Screening crystals of four elements for a target maximum zone-centre phonon frequency without LO shift

Sought is the one among 11 crystals of four elements whose maximum zone-centre phonon frequency without LO shift equals 454.4 cm⁻¹ within 20.0 cm⁻¹. Each candidate is calculated in turn with PET-OMAD-S+D3(BJ) using UPET.

Known values of bulk modulus, from earlier calculations, are collected in the table below for all candidates.

```json
[
  {"candidate": "MgZn2CdTe4", "structure": "Pm", "bulk modulus (GPa)": 46.82},
  {"candidate": "AlGaInAs3", "structure": "Imm2", "bulk modulus (GPa)": 66.24},
  {"candidate": "WMoTe2S2", "structure": "P-6m2", "bulk modulus (GPa)": 77.56},
  {"candidate": "In4SbAs2P", "structure": "P-42m", "bulk modulus (GPa)": 57.13},
  {"candidate": "GaInBN3", "structure": "Cm", "bulk modulus (GPa)": 201.94},
  {"candidate": "Cd4TeSe2S", "structure": "Pmm2", "bulk modulus (GPa)": 54.87},
  {"candidate": "AlGa2As2N", "structure": "I-4m2", "bulk modulus (GPa)": 94.76},
  {"candidate": "InCuW2O8", "structure": "P2", "bulk modulus (GPa)": 148.92},
  {"candidate": "WMoTeSe3", "structure": "Pmn2_1", "bulk modulus (GPa)": 70.30},
  {"candidate": "WMo2Se4S2", "structure": "Cm", "bulk modulus (GPa)": 73.84},
  {"candidate": "Sc5GaIn2N8", "structure": "Cm", "bulk modulus (GPa)": 206.32}
]
```

Earlier results for crystals of four elements show that those with a higher bulk modulus mostly also have a higher maximum zone-centre phonon frequency without LO shift. This guides the choice of candidates.

The search begins with WMoTeSe3, which gives 329.6 cm⁻¹. For AlGa2As2N, chosen for its higher bulk modulus of 94.76 GPa after a result that was too low, the calculation gives 465.3 cm⁻¹. The target of 454.4 cm⁻¹ is met within the tolerance by this crystal, and no further candidates are needed.